This memo records a search for the biaxial strain in the (001) plane at which CrBr2 (P-1) has a density of 4.604 g/cm³, within 0.006 g/cm³, using PBE+D3(BJ) in GPAW 26.7.0. Only the settings -1, -0.5, 0, +0.5 and +1 % can be run.

At 0 %, the first result is 4.572 g/cm³. The current value is too low. Since stretching a crystal usually lowers its density, the next run uses −1 %. It gives 4.630 g/cm³. A straight line through the last two runs reaches the target at about −0.55 %. The nearest available setting is −0.5 %, which gives 4.601 g/cm³. The target of 4.604 g/cm³ is met within tolerance, and the search stops here.